# Control of mean nearest-neighbour distance in InAgSe2 (P-4m2) by biaxial strain in the (110) plane

For InAgSe2 (P-4m2), we seek the biaxial strain in the (110) plane that yields a mean nearest-neighbour distance of 2.564 Å to within 0.001 Å, by means of LDA calculations in VASP. No settings other than -1.5, 0, +1.5 and +3 % were included in the calculations.

The search begins at +1.5 %, where the value is 2.580 Å.

The result to date is too high. It is established that stretching a crystal usually moves its atoms apart, so the search continues with −1.5 %, for which a value of 2.565 Å is obtained. This value meets the target within the tolerance, and no further calculations are required.